### Selection by surface energy within a set of films that contain aluminium

To determine which of 11 films that contain aluminium has a surface energy of 0.98 J/m² (tolerance 0.03 J/m²), successive EAM calculations were performed in LAMMPS 22 Jul 2025, one candidate at a time. Values of mean nearest-neighbour distance for each candidate, taken from earlier calculations, are listed below.

```
candidate         crystal structure    film  mean nearest-neighbour distance (Å)
AlMo3(010)                     Immm   8.8 Å                                 2.72
Al4CuPt(101)                 P4/mmm   6.7 Å                                 2.56
Al2Ni(100)                     C2/m  19.2 Å                                 2.54
TiAl2(001)                 I4_1/amd  12.1 Å                                 2.82
Al3Ag(11-20)                  P-6m2  10.1 Å                                 2.77
AlCuAg(11-20)                   R3m   5.7 Å                                 2.59
AlCoNi(11-20)                  P3m1   5.2 Å                                 2.45
Al2NiCuPt(11-20)               P3m1   4.1 Å                                 2.54
AlAg8(001)                   I4/mmm   6.1 Å                                 2.84
Al3Ni2(0001)                  P-3m1  14.6 Å                                 2.43
Al7Ni(11-20)                  P-6m2   4.2 Å                                 2.69
```

For films that contain aluminium, previous calculations indicate that those with a larger mean nearest-neighbour distance mostly have a lower surface energy, and the next candidate was chosen on this basis.

The search started with AlMo3(010), yielding 1.67 J/m².

With the result above the target, the search moved to AlAg8(001), whose mean nearest-neighbour distance is larger at 2.84 Å, and obtained 0.98 J/m².

As the value lies within the tolerance, this is the crystal sought, found after two runs.